# Which biaxial strain in the (001) plane gives the wanted strain normal to the plane for YNi (Pnma)

The task is to find the biaxial strain in the (001) plane at which the strain normal to the plane of YNi (Pnma) reaches -1.1 %, within 0.2 %. Calculations with MACE-MPA-0 in MACE 0.3.16 answer it. Only -1.6, -0.8, +0.8 and +1.6 % can be used. Other settings are not available for runs.

The opening run uses -1.6 %. It yields 1.8 %. So far the result is too high. Since a crystal that is stretched in a plane usually gets thinner across it, the search moves to +0.8 %. That run gives -0.8 %.

Right direction, too small a step. The search continues at +1.6 %. It gives -1.6 %. Settings +0.8 % and +1.6 % are adjacent. One result lies above -1.1 % and the other below. Neither falls within the tolerance. The search stops here. The nearest result is -0.8 %, from +0.8 %. A straight-line estimate for the target is about +1.10 %.